## Ni4SiGe3 (Pm): setting the mean nearest-neighbour distance by adjusting the biaxial strain in the (001) plane

To find the biaxial strain in the (001) plane at which Ni4SiGe3 (Pm) has a mean nearest-neighbour distance of 2.303 Å (within 0.001 Å), I did a series of PBEsol runs with VASP 6.6.1. Bear in mind that the only settings available for runs are -2, -1, 0, +1 and +2 %.

To begin with I did a run at +1 % and got 2.316 Å. So far the value had come out too high. As stretching a crystal usually moves its atoms apart, the sensible next step was −1 %, and that run gave 2.302 Å. That falls within the tolerance, so no further runs were needed. Exactly 2.303 Å would, by interpolation between the runs, correspond to about −0.86 %.